### Finding the biaxial strain in the (001) plane that gives In4SeS3 (P1) a chosen volume per atom

At which biaxial strain in the (001) plane does the volume per atom of In4SeS3 (P1) reach 24.291 Å³, to within 0.060 Å³? We answer this with r2SCAN+D3(BJ) calculations in VASP 6.6.1. Runs are possible only at the following settings: -1.5, -0.75, 0, +0.75 and +1.5 %.

Starting at 0 %, we get 24.574 Å³. The current result is too high. We know that stretching a crystal usually gives it more volume, so we move to -0.75 %, and the value there is 24.281 Å³.

This meets the target of 24.291 Å³ within the tolerance, so no further runs are needed. In total the search took two runs. Interpolation between the runs gives about -0.724 % for exactly 24.291 Å³.